Worked example: which pressure yields the wanted density for HfNiSn (half-Heusler)

We want the pressure at which HfNiSn (half-Heusler) has a density of 11.58 g/cm³. A deviation of up to 0.04 g/cm³ is acceptable. The calculations use PBEsol in VASP 6.6.1. The allowed settings are 0, 4, 8 and 12 GPa, and no others.

Step 1: run at 0 GPa. The value is 10.76 g/cm³. Physics helps here: pressure raises the density. The current value is too low. So we move to 8 GPa. Its result is 11.32 g/cm³. A straight line through the last two runs reaches the target at about 11.7 GPa. The nearest available setting is 12 GPa. It gives 11.57 g/cm³. The value matches the target within the tolerance. The search is complete after three runs.